Adjusting the strain along [001] under uniaxial stress to set the mean nearest-neighbour distance of Na2Se (antifluorite)

At which strain along [001] under uniaxial stress does the mean nearest-neighbour distance of Na2Se (antifluorite) reach 2.924 Å, within 0.001 Å? We answer this with PBEsol calculations in GPAW 26.7.0. Runs are only possible at the following settings: -3, -1.5, 0, +1.5 and +3 %.

At 0 %, the starting point, the result is 2.932 Å.

It is well established that stretching a crystal usually moves its atoms apart. With the current value too high, the sensible next choice is -1.5 %, and it yields 2.925 Å. That is within the tolerance, so the search stops here.